Using PBE in the unnamed code, we look for the strain along [010] under uniaxial stress at which the transverse strain of Ti2TaVO8 (P1) equals 1.0 % to within 0.1 %. Only the settings -3, -1.5, +1.5 and +3 % can be computed, and the search is restricted to these values.

The search begins at +1.5 %, with a result of −0.5 %. The result so far is too low, and a crystal that is stretched in one direction usually shrinks across it. On that basis the search continues with −1.5 %, which returns 0.5 %.

A linear estimate from the last two runs puts the target near −3.0 %. We run at −3 %, the closest setting available, and get 1.0 %. The result lies within the tolerance, which completes the search after three runs.